Finding a wanted shear modulus among crystals of space group P6_3mc that contain selenium

Which of 8 crystals of space group P6_3mc that contain selenium has a shear modulus of 11.05 GPa, within 0.60 GPa? You calculate the shear modulus for one candidate at a time with MACE-MPA-0+D3(BJ) in MACE.

For each candidate we already know the formation energy from previous calculations, as the table shows.

| candidate | formation energy (eV/atom) |
|---|---|
| MoTeSe | -0.47 |
| In2SeS | -0.55 |
| WSeS | -0.76 |
| MgZnSe2 | -0.96 |
| ZnHgSe2 | -0.41 |
| In2TeSe | -0.37 |
| Cd4HgSe5 | -0.50 |
| GaSe | -0.60 |

Past results for crystals of space group P6_3mc that contain selenium guide the search. In these crystals a higher formation energy mostly means a lower shear modulus.

The first candidate is In2SeS, and its shear modulus comes out as 19.76 GPa.

The value is too high. Next is In2TeSe, whose formation energy of -0.37 eV/atom is higher, and the result is 10.68 GPa.

That matches the target of 11.05 GPa, and the search ends after two runs.